Which of the 14 crystals of space group Imm2 that contain selenium has a longitudinal speed of sound of 3.9 km/s? A result within 0.1 km/s is accepted, and the longitudinal speed of sound is obtained for each candidate separately from Stillinger-Weber calculations in LAMMPS.

The table below lists the volume per atom of the candidates, taken from earlier calculations.

```json
[
  {"candidate": "Zn5TeSe3S", "volume per atom (Å³)": 23.45},
  {"candidate": "Zn3Cd2TeSe4", "volume per atom (Å³)": 25.75},
  {"candidate": "Hg3TeSeS", "volume per atom (Å³)": 28.77},
  {"candidate": "Cd3SeS2", "volume per atom (Å³)": 25.75},
  {"candidate": "Zn3Hg2SeS4", "volume per atom (Å³)": 22.40},
  {"candidate": "Zn5SeS4", "volume per atom (Å³)": 20.51},
  {"candidate": "Zn5Te2Se3", "volume per atom (Å³)": 25.03},
  {"candidate": "Cd5TeSe4", "volume per atom (Å³)": 28.86},
  {"candidate": "Zn3SeS2", "volume per atom (Å³)": 21.02},
  {"candidate": "Cd4HgTe3Se2", "volume per atom (Å³)": 31.31},
  {"candidate": "Hg3SeS2", "volume per atom (Å³)": 26.08},
  {"candidate": "Cd5Te2Se2S", "volume per atom (Å³)": 29.47},
  {"candidate": "Zn7Se6S", "volume per atom (Å³)": 22.38},
  {"candidate": "Cd4HgTe4Se", "volume per atom (Å³)": 32.66}
]
```

The selection is guided by earlier results for crystals of space group Imm2 that contain selenium, in which a larger volume per atom mostly accompanies a lower longitudinal speed of sound.

A first calculation is made for Zn3Hg2SeS4, giving 4.2 km/s.

As the result is too high, Zn5Te2Se3 is taken next, its volume per atom of 25.03 Å³ being larger. The calculation gives 4.7 km/s.

The outcome for Zn5Te2Se3 moves away from the target, so the volume per atom is seen to be an imperfect guide. The search is continued with the remaining candidates. As the result is too high, Cd5Te2Se2S is taken next, its volume per atom of 29.47 Å³ being larger. The calculation gives 3.8 km/s.

Since the target of 3.9 km/s is met within the tolerance, this crystal is taken as the answer.